The task is to identify, among 9 crystals that contain lead, one with a maximum atomic spin moment of 4.65 μB within 0.20 μB. Calculations with LDA in CP2K are carried out for one candidate at a time. Earlier calculations provide the mean nearest-neighbour distance for every candidate, as set out in the following table.

| candidate | mean nearest-neighbour distance (Å) |
|---|---|
| Fe3Pb2 (R-3m) | 2.56 |
| MnPbI4 (R-3m) | 3.01 |
| TiAl2PbO6 (P-3m1) | 1.89 |
| CaMnPb (P4/nmm) | 2.91 |
| Co3Pb2 (R-3m) | 2.51 |
| FePbO2 (P4/mmm) | 2.35 |
| Mn4PbTe4Se (R3m) | 2.65 |
| ZrMn2PbO6 (R3) | 1.98 |
| TiZnPbS4 (R3m) | 2.40 |

Among crystals that contain lead, earlier results indicate that a larger mean nearest-neighbour distance mostly goes with a larger maximum atomic spin moment. The selection of candidates is guided accordingly.

The search started from TiAl2PbO6, for which the calculated maximum atomic spin moment is 0.00 μB. The last result is too low, so a crystal with a larger mean nearest-neighbour distance was taken next: CaMnPb, with a mean nearest-neighbour distance of 2.91 Å. It gave 4.05 μB. The result lies below the target. Accordingly, MnPbI4 was selected, whose mean nearest-neighbour distance of 3.01 Å is larger. Its calculation yielded 4.74 μB. This crystal is therefore the one sought, and the search is concluded after three runs.